### The volume per atom of crystals that contain sulfur: a targeted search

We look for a crystal among 13 crystals that contain sulfur whose volume per atom is 16.29 Å³, to within 0.80 Å³. Each candidate is calculated separately with BLYP, using the unnamed plane-wave code. Each candidate is listed below with its mean atomic mass, which is known in advance.

```
candidate     structure  mean atomic mass (u)
Li2S       antifluorite                  15.3
CuS           rock salt                  47.8
ScS           rock salt                  38.5
ZnS         zinc blende                  48.7
MgS         zinc blende                  28.2
ZrS           rock salt                  61.6
PbS           rock salt                 119.6
BaS           rock salt                  84.7
LaS           rock salt                  85.5
SnS         zinc blende                  75.4
CdS         zinc blende                  72.2
HgS         zinc blende                 116.3
CaS           rock salt                  36.1
```

To guide the choice, we rely on a trend seen in earlier results for crystals that contain sulfur: where the mean atomic mass is higher, the volume per atom is mostly larger as well.

The first candidate is ZrS. Its volume per atom comes out as 18.88 Å³.

Since we are above the target, we move to a lower mean atomic mass. ZnS, at 48.7 u, gives 21.28 Å³.

Contrary to the rule of thumb, ZnS took us further from the target. The mean atomic mass evidently does not decide everything, and the search goes on. We are above the target and go to a lower mean atomic mass: the calculation for MgS, with a mean atomic mass of 28.2 u, yields 23.71 Å³.

Against expectation, the value for MgS moved away from the target. We keep in mind that the mean atomic mass is only a rough guide and carry on. Since we are above the target, we move to a lower mean atomic mass. Li2S, at 15.3 u, gives 15.95 Å³.

Hence this crystal is the one we set out to find, and the search ends.